## Tuning the lattice parameter c of Ti2Ta2NbC5 (C2/m) by share of C replaced by B

We determine the share of C replaced by B at which the lattice parameter c of Ti2Ta2NbC5 (C2/m) reaches 7.6873 Å, within 0.0020 Å, using PET-OMat-S calculations in UPET. Calculations are available only at 0, 6.67, 10 and 20 %.

At 0 %, the first calculation yields 7.6780 Å.
Because the first run, at the end of the range, produced a value below the target, the search continued on the only side left. The run at 10 % gave 7.6931 Å.
From the last two runs, a linear estimate puts the target at about 6.2 %. The closest available setting is 6.67 %, which gives 7.6885 Å.
This value falls within the tolerance, and no further runs are needed.